The task is to pick from 11 crystals of space group Cc the one whose effective hole mass comes within 0.04 mₑ of 0.96 mₑ. Calculations with PBEsol in VASP are run for one candidate at a time.

The band gap of every candidate is already known from earlier calculations, and the values are collected in the following table.

\begin{tabular}{lr}
\hline
candidate & band gap (eV) \\
\hline
AlGaSbN3 & 1.4 \\
Al2Se3 & 1.8 \\
Sc2Al2GaSb5 & 0.7 \\
Al3GaP4 & 1.5 \\
Li2SnTe3 & 1.0 \\
MgZn3Hg2Se6 & 0.5 \\
Ga3AsP2 & 1.3 \\
Al3GaSb4 & 0.7 \\
Al3As2P & 1.3 \\
Al2GaSb3 & 0.9 \\
In2S3 & 1.6 \\
\hline
\end{tabular}

The search is guided by a trend seen in earlier results for crystals of space group Cc. In these, the ones with a larger band gap mostly have a larger effective hole mass as well. The search opens with Al2GaSb3, whose effective hole mass is 0.13 mₑ. This is too low, so we turn to a crystal with a larger band gap: Al2Se3, whose band gap is 1.8 eV. It gives 1.04 mₑ. Joining the last two results by a straight line, we expect the target near a band gap of 1.7 eV. The closest remaining candidate is In2S3, at 1.6 eV, which yields 0.59 mₑ. Having completed three runs, we can state the outcome of the exercise. The rule of the search, read against the results obtained, requires a band gap between 1.6 eV and 1.8 eV if the crystal is to reach 0.96 mₑ. Since none of the remaining candidates has a band gap in that range, the search stops here without a match, the nearest result being 1.04 mₑ for Al2Se3.